## Tuning the band gap of GaSb (zinc blende) by thickness of a film with (110) faces

For GaSb (zinc blende), the thickness of a film with (110) faces is sought that gives a band gap of 0.865 eV, with a tolerance of 0.030 eV. All runs use LDA in Quantum ESPRESSO. The protocol allows calculations at 4.3, 8.6, 12.8 and 17.1 Å and at no intermediate or further settings.

Starting at 8.6 Å, the calculation yields 0.462 eV.

Too low. To learn which direction raises it, the next run is at 4.3 Å, which gives 0.871 eV.

The value is within the tolerance, which ends the search after two runs.